**Matching a set minimum direct gap within crystals that contain selenium**

Question: which of 10 crystals that contain selenium has a minimum direct gap of 2.50 eV, within 0.10 eV? We calculate the minimum direct gap with HSE06 in VASP 6.6.1, one candidate at a time. The geometries come from an earlier relaxation with PBE, not from the method used for the values. For each candidate we already have the mean atomic mass:

```
candidate          mean atomic mass (u)
Cd4SeS3 (Amm2)                     78.1
MgSe (wurtzite)                    51.6
Zn2SeS (R3m)                       60.4
Sn5Te3SeS (I4mm)                  108.7
GeBi2Te3Se (Imm2)                 136.1
Pb7Se5S2 (R-3m)                   136.4
BaPSe3 (P2_1/c)                    81.0
Pb4SeS3 (R-3m)                    125.5
TaCu3Se4 (P-43m)                   85.9
Mg4Se3O (R3m)                      43.8
```

Earlier results on crystals that contain selenium link the two properties. Where the mean atomic mass is higher, the minimum direct gap is mostly smaller, and this guides which candidate to try.

Starting with Cd4SeS3, we get a minimum direct gap of 1.79 eV. Below target. Next is MgSe, with a lower mean atomic mass of 51.6 u. Result: 3.54 eV. A straight line through the last two results puts the target at a mean atomic mass of about 67.3 u. Of the candidates left, Zn2SeS comes nearest, at 60.4 u, and gives 2.48 eV. That matches the target of 2.50 eV, so this crystal is the one, found after three runs.